## Locating the biaxial strain in the (001) plane that yields the required mean nearest-neighbour distance in TiRu3O8 (Immm)

The mean nearest-neighbour distance of TiRu3O8 (Immm) is calculated at several values of biaxial strain in the (001) plane with r2SCAN in VASP 6.6.1, until it reaches 1.9547 Å to within 0.0010 Å. The settings open to calculation are limited to -0.8, 0, +0.8 and +1.6 %.

The search begins at 0 %, which gives 1.9424 Å.

At this stage the result is too low. It is known that stretching a crystal usually moves its atoms apart, so the search moved to +1.6 %, which gave 1.9541 Å. That is close enough to the target of 1.9547 Å, and the search stops after two runs.